To find the biaxial strain in the (010) plane at which TiSiO4 (Cmmm) attains a volume per atom of 9.51 Å³, within 0.01 Å³, we performed a series of rigid-ion Morse calculations with LAMMPS 22 Jul 2025. Since runs are possible only at 0, +0.5, +1 and +1.5 %, the answer is restricted to these values.

We began at +0.5 %, where the calculation yields 9.44 Å³. It is known that stretching a crystal usually gives it more volume. As the current result was too low, this pointed to +1.5 % as the next setting, and the run there gave 9.58 Å³. A straight line through the last two results reaches the target at about +1.00 %. The nearest available setting is +1 %, which gives 9.51 Å³. This value lies within the tolerance, so the search was complete after three runs.